At which strain along [111] under uniaxial stress does the uniaxial stress of ZnTe (zinc blende) come to 1.1 GPa, within 0.1 GPa? I tried to answer this with bond-order calculations in LAMMPS. I could only run the calculations at -1.6, -0.8, +0.8 and +1.6 %, so the answer has to come from those settings.

The first calculation, at +0.8 %, comes out at 0.5 GPa.

So far the value was too low. It is well established that more stretching needs more tensile stress, so the next setting to try was +1.6 %, and it gave 1.1 GPa. That is close enough to the target of 1.1 GPa, so the search ends after two runs.